The biaxial strain in the (001) plane at which PbTiO3 (P4mm) reaches a given mean nearest-neighbour distance

For PbTiO3 (P4mm), which biaxial strain in the (001) plane gives a mean nearest-neighbour distance of 1.973 Å, within 0.001 Å? Each run is a PBEsol calculation in Quantum ESPRESSO 7.5. The set of possible settings is fixed. It consists of -2.4, -1.6, -0.8 and 0 %.

The first run is at 0 %. It gives 1.991 Å. Because stretching a crystal usually moves its atoms apart and the current value is too high, the next setting to try is −1.6 %. This yields 1.978 Å.

The last two runs define a straight line. It hits the target near −2.22 %. The run at −2.4 %, the nearest setting, gives 1.973 Å. The result is close enough to the target 1.973 Å. No further run is needed.